Searching among films with (11-20) faces that contain phosphorus for a target ionisation energy

Which of these 10 films with (11-20) faces that contain phosphorus has an ionisation energy of 5.77 eV, within 0.08 eV? To answer that, the candidates were calculated one at a time with r2SCAN in the unnamed plane-wave code. The structures were not relaxed with the same method. That step had been done with PBE beforehand. The table below lists the band gap for each candidate, as known from earlier calculations.

```
candidate         crystal structure    film  band gap (eV)
Cs4PBr(11-20)                  R-3m  12.5 Å            0.3
Ga3InP4(11-20)                 P3m1   7.9 Å            2.0
GaIn4P5(11-20)                  R3m   6.2 Å            0.9
AlGaPN(11-20)                   R3m   3.5 Å            0.9
In2SbP(11-20)                  P3m1   8.9 Å            1.3
In2AsP(11-20)                   R3m   4.3 Å            2.0
Ga5AsP4(11-20)                  R3m   7.9 Å            1.5
In4P3N(11-20)                   R3m  10.2 Å            0.7
Al5P3N2(11-20)                  R3m   5.4 Å            1.0
BaCaGa4P4(11-20)              P-3m1   3.9 Å            0.9
```

The choice is guided by earlier results for films with (11-20) faces that contain phosphorus: in those, a larger band gap mostly came with a higher ionisation energy.

Starting with BaCaGa4P4(11-20), the calculated ionisation energy is 3.43 eV.

Too low, so the next choice is a crystal whose band gap is larger. That is Ga3InP4(11-20), at 2.0 eV, and it comes out at 5.72 eV.

This is close enough to the target of 5.77 eV, so the search ends here, after two runs.